Question: at which strain along [1-100] under uniaxial stress does the volume per atom of MgHgTeSe (R3m) reach 30.35 Å³, within 0.02 Å³? Calculations with PBEsol in VASP are used to find out. Runs can be done only at -4.5, -3, -1.5 and 0 %.

At -4.5 % the result is 30.05 Å³. So far the value is too low. Known from physics: stretching a crystal usually gives it more volume. Next run uses -1.5 % and gives 30.34 Å³. Target reached, and the search ends after two runs.